### A computational search of crystals of space group P-43m for a specified heat capacity at 300 K

Among 14 crystals of space group P-43m, the aim is a heat capacity at 300 K of 19.3 J/(K·mol of atoms) (tolerance 0.2 J/(K·mol of atoms)). Candidates are calculated one by one using PET-OMAD-S in UPET 0.3.1.

For all candidates, the mean atomic mass is available beforehand:

\begin{tabular}{lr}
\hline
candidate & mean atomic mass (u) \\
\hline
Al3InP4 & 39.96 \\
Ga4Sb3P & 84.39 \\
KNa7Se4 & 42.99 \\
Be4TeS3 & 32.48 \\
Zn3BeSe4 & 65.13 \\
Be4Te3S & 56.36 \\
Cd4Se3S & 89.83 \\
Ga4As3P & 66.83 \\
Ga4PN3 & 43.99 \\
B4SbP3 & 32.24 \\
Al4Sb3P & 63.02 \\
Al4SbAs3 & 56.81 \\
B4Sb3P & 54.94 \\
Cu3PSe4 & 67.19 \\
\hline
\end{tabular}

The choice of the next candidate follows a trend seen in earlier results for crystals of space group P-43m: a higher mean atomic mass mostly accompanies a higher heat capacity at 300 K. The first candidate is Ga4PN3, with a heat capacity at 300 K of 19.6 J/(K·mol of atoms). This is too high, so a crystal with a lower mean atomic mass follows: KNa7Se4, with 42.99 u. It gives 25.0 J/(K·mol of atoms). Against expectation, the value for KNa7Se4 moved away from the target, showing that mean atomic mass is not all that counts. To lower the result, the search moves to a lower mean atomic mass with B4SbP3 (32.24 u), which gives 16.2 J/(K·mol of atoms). Linear estimation gives a mean atomic mass of about 36.03 u for the target. Among the candidates left, Be4TeS3 lies nearest at 32.48 u, and its result is 19.2 J/(K·mol of atoms). This crystal meets the target of 19.3 J/(K·mol of atoms) within the tolerance, so the search stops here.